Target: a volume per atom of 18.775 Å³ ± 0.040 Å³ for Zr2Hf2CuAu (C2/m). The setting varied is biaxial strain in the (010) plane, and each run is a PBEsol calculation in VASP. The available settings are limited to -4.5, -3, -1.5 and 0 %.

Starting at 0 %, the value obtained is 19.308 Å³. It is known that stretching a crystal usually gives it more volume. As the value at this point was too high, -3 % was chosen next and returned 18.762 Å³. The result falls within the tolerance, which completes the search.